**Screening crystals that contain aluminium for a target shear modulus**

Among 8 crystals that contain aluminium, which reaches a shear modulus of 32 GPa to within 3 GPa? MACE calculations with MACE-MPA-0, one candidate at a time, will tell. Earlier calculations give the following formation energies for the candidates.

```
candidate    structure  formation energy (eV/atom)
AlInB4N6            Cm                      -0.603
Ta3NbAl4O16       Immm                      -3.007
Zr5Al2C3          R-3m                      -0.735
AlGa2B3P3N3       P31m                      -0.437
Y2Mn2AlSb         Amm2                      -0.339
Mg3Al2SnO8          Cm                      -2.723
YAl2Cu3O6         C2/m                      -2.237
Al6Sb3As2P        P31m                      -0.306
```

In earlier results for crystals that contain aluminium, formation energies and shear moduli mostly move in opposite directions: a higher formation energy, a lower shear modulus. The selection follows this trend. The first candidate is AlInB4N6, with a shear modulus of 133 GPa. Above the target. Next is Al6Sb3As2P, whose formation energy is higher at -0.306 eV/atom, with a result of 30 GPa. This crystal matches the target value 32 GPa, so the search stops after two runs.